### Controlling the band gap of BiSbTe3 (single layer) with the biaxial strain in its plane

The task is to find the biaxial strain in its plane that gives BiSbTe3 (single layer) a band gap of 0.70 eV within 0.02 eV. Each run is a PBE+D3(BJ) calculation in VASP 6.6.1. Runs are restricted to the following settings: -3, -1.5, 0, +1.5 and +3 %.

The first run is at 0 % and gives 0.82 eV.

Too high, and one result says nothing about the direction. The next run, at +1.5 %, gives 0.69 eV. That meets the target within the tolerance, and the search ends there.